There are 8 crystals of two elements to choose from, and the goal is an effective electron mass of 0.78 mₑ within 0.03 mₑ. Candidates are calculated in turn with r2SCAN+SOC in the unnamed plane-wave code. Here is the band gap of each candidate, taken from earlier calculations:

| candidate | structure | band gap (eV) |
|---|---|---|
| ZrO2 | P4_2/nmc | 4.598 |
| Si11Ge | P3m1 | 0.700 |
| CsBr | CsCl type | 5.021 |
| HfO2 | P4_2/nmc | 5.278 |
| GaN | wurtzite | 2.349 |
| RbBr | CsCl type | 4.793 |
| TiO2 | P4_2/nmc | 2.938 |
| SnO2 | P4_2/nmc | 1.710 |

In earlier results for crystals of two elements, the band gap and the effective electron mass mostly rise together. A larger band gap therefore points to a larger effective electron mass, and that guides the choice.

The search begins with HfO2, which gives 0.95 mₑ. The last result lies above the target. Going to a smaller band gap, the choice is ZrO2 with 4.598 eV, giving 0.84 mₑ. The result is above the target, so I moved to a crystal with a smaller band gap, namely TiO2 at 2.938 eV. It gives 0.79 mₑ. That is within the tolerance, so this crystal is the one being looked for.